The goal is a band gap of 0.963 eV, within 0.050 eV, among 11 crystals of space group R3m. The candidates are calculated one by one with GLLB-SC in GPAW 26.7.0. Structure relaxation was done separately with r2SCAN+D3(BJ) before the calculations shown here.

The following table lists the mean atomic mass of all candidates, which is already available.

| candidate | mean atomic mass (u) |
|---|---|
| GaInSe2 | 85.6 |
| Sc4Sb3AsTe4Se8 | 88.1 |
| InS | 73.4 |
| InSe | 96.9 |
| ScAsTeSe2 | 81.1 |
| Ga2SeS | 62.6 |
| InTe | 121.2 |
| InSbTe2Se | 114.2 |
| GaSe | 74.3 |
| ScSbTeSe2 | 90.5 |
| HgSnSe2 | 119.3 |

For crystals of space group R3m, earlier results suggest that the mean atomic mass and the band gap mostly move in opposite directions, so those with a higher mean atomic mass tend to have a smaller band gap. This guides the choice.

1. The search begins with InSbTe2Se, at 0.471 eV.
2. Below target. The next choice is InSe, with a lower mean atomic mass of 96.9 u. Its result is 1.009 eV.

This is the crystal we were looking for, so the search ends here, after two runs.